Here we have 12 films with (010) faces, and we want the one whose ionisation energy is 6.86 eV, within 0.20 eV. We'll compute ionisation energy candidate by candidate with HSE06 in the unnamed code. The geometries come from an earlier relaxation with PBE.

Here is the band gap of each candidate, from earlier calculations:

| candidate | crystal structure | film | band gap (eV) |
|---|---|---|---|
| YScInN3(010) | Imm2 | 9.5 Å | 2.350 |
| TiZnO3(010) | Pna2_1 | 7.6 Å | 4.536 |
| Lu2YN3(010) | Immm | 9.6 Å | 1.126 |
| HfSnO4(010) | Cmmm | 10.4 Å | 2.867 |
| GaIn4As5(010) | Imm2 | 10.8 Å | 1.177 |
| Sc2TaNbO8(010) | Cmmm | 10.4 Å | 3.437 |
| SiGe(010) | Amm2 | 13.9 Å, H-capped | 1.475 |
| Mg3Zn2O5(010) | Immm | 8.6 Å | 3.919 |
| GaIn3N4(010) | Cm | 8.7 Å | 1.391 |
| Ag4GeCS6(010) | Cm | 17.7 Å | 1.615 |
| MgZn2O3(010) | Imm2 | 4.9 Å | 3.418 |
| CoAuSe2C2(010) | Pc | 5.6 Å | 0.945 |

Here's a helpful pattern: among films with (010) faces, the band gap and the ionisation energy tend to rise together. A larger band gap mostly means a higher ionisation energy.

Our first calculation is for SiGe(010), and it gives 4.78 eV.

This is too low. A crystal with a larger band gap is next. This is MgZn2O3(010), with a band gap of 3.418 eV. It gives 6.81 eV.

So the search stops here: this crystal is the one, found after two runs.